Selection of a crystal with a given defect formation energy from a set of lanthanum vacancies

Which of 12 lanthanum vacancies has a defect formation energy of 1.373 eV, to within 0.300 eV, is determined by calculating one candidate after another with MACE-MPA-0 in MACE 0.3.16.

Earlier calculations provide the outward shift of the neighbours of every candidate, as summarised in the table below.

```
candidate   crystal structure                                                                defect  mean outward shift of neighbours (Å)
La2TiZnO6                 R-3                                          La vacancy, cell of 29 atoms                                   0.3
LaSb                rock salt                                          La vacancy, cell of 31 atoms                                   0.1
La2FeRuSi2              P-4m2                                          La vacancy, cell of 23 atoms                                   0.0
LaRh3B2                P6/mmm                                          La vacancy, cell of 35 atoms                                  -0.1
NaLaZr2O6                Imm2                                          La vacancy, cell of 39 atoms                                   0.3
La2H5                I4_1/amd                                          La vacancy, cell of 27 atoms                                   0.2
La2SeO2                 P-3m1                                          La vacancy, cell of 29 atoms                                   0.4
LaMnSi                 P4/nmm                                          La vacancy, cell of 23 atoms                                   0.0
LaHg2                  P6/mmm  La vacancy, −1% biaxial strain in the (0001) plane, cell of 35 atoms                                   0.0
LaCuSeO                P4/nmm                                          La vacancy, cell of 31 atoms                                   0.3
La2SO2                  P-3m1                                          La vacancy, cell of 29 atoms                                   0.4
Ba2LaNbO6                C2/m                                          La vacancy, cell of 39 atoms                                   0.1
```

Candidates were chosen with reference to earlier results for lanthanum vacancies, which show that a larger outward shift of the neighbours mostly goes with a higher defect formation energy.

For the La vacancy in LaCuSeO, the first candidate, the defect formation energy is calculated to be 7.810 eV. As the value exceeds the target, a candidate with a smaller outward shift of the neighbours is chosen, namely the La vacancy in La2FeRuSi2 (0.0 Å), which yields 2.687 eV. From a linear estimate, an outward shift of the neighbours of about -0.1 Å is expected to give the target. The calculation is therefore performed for the La vacancy in LaRh3B2 (-0.1 Å), the closest remaining candidate, giving 1.452 eV. This crystal is thus the one sought, and no further candidates were calculated. In total, three runs were made.